Using LDA (VWN) in FLEUR MaX-R8.1, we calculate the minimum direct gap of 13 crystals that contain calcium in sequence until one reaches 4.5 eV within 0.2 eV. All structures had been relaxed with PBEsol prior to these calculations.

The following table gives the known mean atomic mass of every candidate.

| candidate | mean atomic mass (u) |
|---|---|
| BaCaZr2O6 (Amm2) | 46 |
| CaMg2Bi2 (P-3m1) | 101 |
| CaF2 (fluorite) | 26 |
| Ca2ZnMoO6 (I4/m) | 34 |
| CaS (rock salt) | 36 |
| NaCaSb (P4/nmm) | 62 |
| BaCaZr2O6 (Cmmm) | 46 |
| Ca2TeSe (P4mm) | 72 |
| CaMgO2 (R-3m) | 24 |
| CsCaF3 (cubic perovskite) | 46 |
| CaZnAsI (Pmm2) | 77 |
| Ca3Sb2 (P-3m1) | 73 |
| SrCaO2 (P4/mmm) | 40 |

Earlier results for crystals that contain calcium show that a higher mean atomic mass mostly goes with a smaller minimum direct gap, which guides the choice of candidates.

Starting with CaS, we obtain a minimum direct gap of 2.9 eV.

Too low: the next candidate needs a lower mean atomic mass. CaMgO2, at 24 u, yields 4.4 eV.

With the target of 4.5 eV met, this crystal is the one sought, found after two runs.